Here the question is which of 13 crystals that contain germanium gives a minimum direct gap of 6.98 eV. A deviation of 0.20 eV is allowed. The minimum direct gap is calculated candidate by candidate, using GLLB-SC in GPAW. The structures came from an earlier relaxation. That relaxation used PBEsol. For each candidate, the mean atomic mass is known in advance. It is shown below.

| candidate | structure | mean atomic mass (u) |
|---|---|---|
| Ti3GeO8 | P2/m | 28.69 |
| Si3GeO8 | P-4 | 23.74 |
| CaTi2GeO6 | Fm-3m | 30.44 |
| Ge3SnC4 | P3m1 | 48.08 |
| Zr2HfSi2GeN8 | Cm | 42.99 |
| SiGe4 | C2/m | 63.72 |
| GeSnTeS | R3m | 87.75 |
| Mg2GeSnN4 | Pc | 37.00 |
| MgGeO3 | C2/m | 28.99 |
| K2GeAs2 | Ibam | 60.13 |
| Si4GeSnO12 | C2 | 27.54 |
| Si3GeO8 | P2/m | 23.74 |
| Si5Ge6Sn | Cm | 57.91 |

Earlier results for crystals that contain germanium show a trend. Those with a higher mean atomic mass mostly have a smaller minimum direct gap. This guides the choice. K2GeAs2 is calculated first. The result is 2.05 eV. The result is below the target. A crystal with a lower mean atomic mass is needed. Si3GeO8 (P-4) has a mean atomic mass of 23.74 u, and it gives 8.90 eV. The last two results define a straight line. That line meets the target at a mean atomic mass near 33.94 u. So Mg2GeSnN4 is next, at 37.00 u. It yields 3.45 eV. Draw a straight line through the last two results. It reaches the target near a mean atomic mass of 28.41 u. The closest remaining candidate is Ti3GeO8, with 28.69 u. Its result is 3.56 eV. Too low. The next candidate needs a lower mean atomic mass. That is Si4GeSnO12, at 27.54 u. Its result is 6.92 eV. That is close enough to 6.98 eV. So this crystal is the answer. It took five runs.